Strain along [0001] under uniaxial stress needed for a chosen mean nearest-neighbour distance in NaNbS2 (P6_3/mmc)

Which strain along [0001] under uniaxial stress brings the mean nearest-neighbour distance of NaNbS2 (P6_3/mmc) to 2.5544 Å? We accept results within 0.0004 Å. Each run is done with Quantum ESPRESSO at the PBEsol level. Runs are only possible at -1.5, -1, -0.5 and 0 %.

The first run, at −0.5 %, gives 2.5598 Å.

So far the result is too high. From physics, stretching a crystal usually moves its atoms apart. The next setting is chosen on the side this points to. −1 % gives 2.5571 Å.

From a linear estimate, the target lies at about −1.50 %. We pick −1.5 %, the nearest available setting, and get 2.5544 Å.

The result falls within the tolerance. The search is done, with three runs in total.